Task: find the biaxial strain in the (0001) plane at which the band gap of PtO2 (CdI2 type) reaches 2.221 eV, within 0.020 eV. Calculations with G0W0@PBE in ABINIT. Relaxation was done separately, with PBE+D3(BJ). Runs are available only at 0, +1.2, +2.4 and +3.6 %.

Run 1, at 0 %: 2.512 eV. Result of the first run is above the target. That run already sat at the limit of the range, so the search can only move one way. +1.2 % gives 2.359 eV. Estimate by straight line: +2.3 %. Next run at +2.4 %: 2.214 eV. That meets the tolerance. No further runs needed.